Problem: find the biaxial strain in the (001) plane at which the density of states near the Fermi level of ReMo2S6 (Cm) reaches 0.31 states/eV per atom within 0.01 states/eV per atom. The density of states near the Fermi level is calculated with PBE+D3(BJ) in GPAW 26.7.0. Runs can be performed at -4.5, -3, -1.5 and 0 %, and at no other setting.

Starting at 0 %, the result is 0.49 states/eV per atom.

An extreme setting was used first and gave a value above the target. The search is thus confined to the settings on the opposite side, of which -3 % is taken next. It yields 0.35 states/eV per atom.

A straight line through the two most recent runs puts the target at roughly -3.9 %. The next run uses -4.5 %, the closest possible setting, and yields 0.31 states/eV per atom.

With this result the target of 0.31 states/eV per atom is reached within the tolerance, and the search stops.